Which of 10 crystals that contain oxygen has a minimum direct gap of 1.18 eV, within 0.20 eV, is examined here with LAK in VASP, the minimum direct gap being calculated for one candidate at a time. The calculations were carried out on structures that had already been relaxed with PBE. For all candidates the mean atomic mass is available beforehand, as given below.

| candidate | structure | mean atomic mass (u) |
|---|---|---|
| ZrSnO4 | P-4m2 | 45.7 |
| TaAsO4 | Cmmm | 53.3 |
| CdSn5O6 | Cm | 66.8 |
| MgHfSi2O7 | C2 | 33.7 |
| Sr2HfSnO6 | C2/m | 56.8 |
| ZnCdO2 | Pmc2_1 | 52.4 |
| Sr2HfPbO6 | P4/mmm | 65.7 |
| YScO3 | P2/m | 36.4 |
| La2Ti2O7 | Cmc2_1 | 44.1 |
| Pt3PO4F3 | R3 | 67.0 |

Earlier results for crystals that contain oxygen show that those with a higher mean atomic mass mostly have a smaller minimum direct gap. This trend was used to guide the choice of candidates.

The first candidate is Sr2HfPbO6, for which a minimum direct gap of 1.67 eV is obtained.

To lower the result, a crystal with a higher mean atomic mass is selected: Pt3PO4F3 (67.0 u). Its calculation yields 1.18 eV.

This crystal is therefore the one that was sought, and the search was concluded after two runs.